**Searching crystals that contain zinc for a given density**

The question is which of these 12 crystals that contain zinc has a density of 5.53 g/cm³, within 0.10 g/cm³. The density is calculated with rev-vdW-DF2 in CP2K, one candidate at a time.

Every candidate has a known mean atomic mass, shown in the following table.

```json
[
  {"candidate": "K4ZnAs2", "structure": "R-3m", "mean atomic mass (u)": 53},
  {"candidate": "ZnCd3S4", "structure": "P3m1", "mean atomic mass (u)": 66},
  {"candidate": "K4ZnP2", "structure": "R-3m", "mean atomic mass (u)": 41},
  {"candidate": "ZnSiN2", "structure": "P-6m2", "mean atomic mass (u)": 30},
  {"candidate": "ZnCdTe2", "structure": "P3m1", "mean atomic mass (u)": 108},
  {"candidate": "Sc2ZnSe4", "structure": "spinel", "mean atomic mass (u)": 67},
  {"candidate": "ZnCd3Te4", "structure": "P3m1", "mean atomic mass (u)": 114},
  {"candidate": "LiZnPTe3Se", "structure": "P1", "mean atomic mass (u)": 81},
  {"candidate": "Zn4SeS3", "structure": "P-43m", "mean atomic mass (u)": 55},
  {"candidate": "ZnCd3Se4", "structure": "P3m1", "mean atomic mass (u)": 90},
  {"candidate": "ZnCdSe2", "structure": "R3m", "mean atomic mass (u)": 84},
  {"candidate": "Zn2SnO4", "structure": "Imma", "mean atomic mass (u)": 45}
]
```

For crystals that contain zinc, earlier results link a higher mean atomic mass to a higher density in most cases. This is used to pick the next candidate.

First up is ZnSiN2. Its density comes out at 4.24 g/cm³.

Too low. The next candidate is Zn4SeS3, whose mean atomic mass is higher at 55 u, and it gives 4.35 g/cm³.

The result is below the target, so I moved to a crystal with a higher mean atomic mass, namely LiZnPTe3Se at 81 u. It gives 4.52 g/cm³.

That is too low, so the next pick has a higher mean atomic mass: ZnCdTe2, with 108 u. It gives 5.46 g/cm³.

The value is acceptably close to 5.53 g/cm³, which makes this crystal the answer.